Among 9 crystals of space group R3m that contain carbon, one with an elastic constant C12 of 66.1 GPa is wanted, to within 4.0 GPa. The elastic constant C12 is obtained for each candidate in turn with PET-OMAD-S, using UPET.

Earlier calculations provide the formation energy of every candidate, as listed in the following table.

| candidate | formation energy (eV/atom) |
|---|---|
| TiNbC | -0.637 |
| Ge4SnPb4C | 0.557 |
| TaGaGeC | 0.285 |
| Zr3VC2N2 | -1.274 |
| Si3Pb2C5 | 0.675 |
| Ti3VC2N2 | -1.326 |
| ZrHfC | -0.696 |
| Hf3VC2N2 | -1.315 |
| LiCSN | -0.336 |

In earlier results for crystals of space group R3m that contain carbon, a lower elastic constant C12 was mostly found where the formation energy was higher. This relation, limited to crystals of space group R3m that contain carbon, is used to select candidates.

1. For Hf3VC2N2, the first candidate, the elastic constant C12 comes out at 132.1 GPa.
2. The result is above the target, which points to a crystal with a higher formation energy. LiCSN, whose formation energy is -0.336 eV/atom, gives 9.9 GPa.
3. On a straight line through the two latest results, the target corresponds to a formation energy of about -0.786 eV/atom. Among the remaining candidates ZrHfC is nearest, with -0.696 eV/atom. Its value is 67.7 GPa.

Being within the tolerance, this crystal satisfies the search, and no further candidates are examined.